For ZrSiO4 (I4_1/a), the biaxial strain in the (001) plane is varied until the density is within 0.006 g/cm³ of 5.170 g/cm³. All runs use rigid-ion Morse in LAMMPS. The permitted settings are -1, -0.5, 0, +0.5 and +1 %. No other values can be requested.

At 0 %, the first calculation yields 5.106 g/cm³. -0.5 % is chosen next. The value so far is too low, and stretching a crystal usually lowers its density. The run with -0.5 % gives 5.139 g/cm³. From the last two points, a straight line predicts the target at about -0.97 %. Running at -1 %, the nearest available value, gives 5.171 g/cm³. This value meets the target within the tolerance, and the search is finished after three runs.